In search of the right share of Ni replaced by Cu: the formation energy of Co3Ni5 (P2/m)

For Co3Ni5 (P2/m), I searched for the share of Ni replaced by Cu that sets its formation energy to 0.1384 eV/atom, within 0.0040 eV/atom, using PBEsol in the unnamed code. Only the following settings could be computed: 0, 20, 60, 80 and 100 %.

My first run, at 60 %, gives 0.1137 eV/atom. That is too low, and one run does not tell me which way to go, so I tried 80 % next. It gives 0.1249 eV/atom. Right direction, not far enough. The next run, at 100 %, gives 0.1361 eV/atom. This falls within the tolerance, and I stopped there.